### Locating a crystal with a specified density of states near the Fermi level among crystals of space group R-3m that contain carbon

This workflow searches 8 crystals of space group R-3m that contain carbon for a density of states near the Fermi level of 0.47 states/eV per atom, accepting results within 0.01 states/eV per atom. Each candidate is calculated in turn with WC in FLEUR MaX-R8.1. These calculations start from structures that had already been relaxed with PBE.

Below, the candidates are listed together with their mean atomic mass, which is known beforehand.

\begin{tabular}{lr}
\hline
candidate & mean atomic mass (u) \\
\hline
ZrTaC2 & 74.0 \\
Zr2CN & 52.1 \\
TaNbC2 & 74.5 \\
TaMoC2 & 75.2 \\
Hf2W2C3 & 108.7 \\
Nb2CN & 53.0 \\
HfTaC2 & 95.9 \\
Zr4C3N & 51.9 \\
\hline
\end{tabular}

Earlier results for crystals of space group R-3m that contain carbon show that those with a higher mean atomic mass mostly have a higher density of states near the Fermi level, and this guides the choice of the next candidate. The first candidate is HfTaC2, with a calculated density of states near the Fermi level of 0.24 states/eV per atom. As the value falls short of the target, a crystal with a higher mean atomic mass is chosen next. This is Hf2W2C3, at 108.7 u, and the result is 0.47 states/eV per atom. As this falls within the tolerance, the search ends with this crystal after two runs.